Using the unnamed code with r2SCAN, we calculate the formation energy of 10 crystals of space group P-4m2, one at a time, looking for a value of −0.5346 eV/atom within 0.0200 eV/atom. The table below lists the mean atomic mass of each candidate, which is already known.

```
candidate         mean atomic mass (u)
Ba2Sr2HfTi2NbO12                 50.45
Zn2TeSe                          84.33
HgPbS2                          117.98
Ca2AgAuSb4                      109.00
HgPbSe2                         141.43
TaNbC2                           74.47
HgPbTe2                         165.75
NbIr2Mo5                        119.64
Al2BiAs                          84.47
GaAlAs2                          61.64
```

Earlier results for crystals of space group P-4m2 show that those with a higher mean atomic mass mostly have a higher formation energy, and we use this to guide the choice.

The search begins with HgPbTe2, for which the result is −0.1912 eV/atom. To bring the value down, we pick a crystal with a lower mean atomic mass: HgPbSe2, at 141.43 u. This gives −0.3080 eV/atom. The last two results, joined by a straight line, point to a mean atomic mass near 94.25 u. We therefore try Al2BiAs (84.47 u), the nearest remaining candidate, and obtain −0.2504 eV/atom. The rule of thumb fails here: Al2BiAs lies further from the target than before. The mean atomic mass is not all that counts, and the search continues. Since the value is too high, we try TaNbC2, whose mean atomic mass is lower at 74.47 u. The result is −0.2024 eV/atom. Against expectation, the result for TaNbC2 is further from the target. This shows that the mean atomic mass alone does not determine the outcome. We continue the search. To bring the value down, we pick a crystal with a lower mean atomic mass: GaAlAs2, at 61.64 u. This gives −0.5437 eV/atom. That is within the tolerance, so the search ends here after five runs.